# Screening crystals that contain phosphorus for a target Debye temperature

Among 12 crystals that contain phosphorus, one with a Debye temperature of 144 K, within 8 K, is sought. The Debye temperature is obtained with PET-OMAD-S in UPET 0.3.1, one candidate per run. Known values of mean atomic mass for all candidates are listed here.

| candidate | structure | mean atomic mass (u) |
|---|---|---|
| In4AsP3 | R3m | 78 |
| Al2Ga4Sb3P3 | P3m1 | 66 |
| LaScP2 | P4/mmm | 61 |
| Ag6AsPTe8 | Pm | 111 |
| Ga2SbP | P3m1 | 73 |
| Ta3NbP4 | C2 | 95 |
| BeSnP2 | I-42d | 47 |
| Ga2PN | R3m | 46 |
| Ga3InSb3P | R3m | 90 |
| Ga2In2SbP3 | Cmm2 | 73 |
| AlGa2AsPN | C222_1 | 48 |
| Al5As2PN2 | R3m | 34 |

The candidates are crystals that contain phosphorus. For such crystals that contain phosphorus, earlier results link a higher mean atomic mass with a lower Debye temperature in most cases. The choice relies on this link.

Starting with In4AsP3, the result is 274 K.

The result is too high, so the next candidate has a higher mean atomic mass: Ag6AsPTe8, at 111 u. It gives 140 K.

The value falls inside the tolerance. This is the crystal the search was for.